At which biaxial strain in the (001) plane does the density of FeNiSi2 (P2_1) reach 6.637 g/cm³, within 0.020 g/cm³? Calculations with PBE in GPAW can answer this. Runs were possible at a fixed set of settings only. These were -4.5, -3, -1.5 and 0 %.

We start at 0 %. The result is 6.329 g/cm³. The search tries -3 % next and gets 6.542 g/cm³. The reason for this choice is simple. The value was too low, and stretching a crystal usually lowers its density. A linear estimate puts the target at roughly -4.3 %. We try -4.5 %, the nearest setting, and get 6.634 g/cm³. That is within the tolerance, and the search ends.